## Tuning the uniaxial stress of HfS2 (CdI2 type) by varying the strain along [1-100] under uniaxial stress

Using PBE+D3(BJ) in the unnamed code, we searched for the strain along [1-100] under uniaxial stress at which HfS2 (CdI2 type) has a uniaxial stress of 1.3 GPa, within 0.3 GPa. Only -2, -1, +1 and +2 % are available as settings for the runs.

At −2 %, the result is −2.8 GPa. It is known that more stretching needs more tensile stress. The result so far was too low, so the next setting was +1 %. This gave 1.4 GPa.

This meets the target within the tolerance. The search required two runs. Interpolated between runs, 1.3 GPa is reached at about +0.93 %.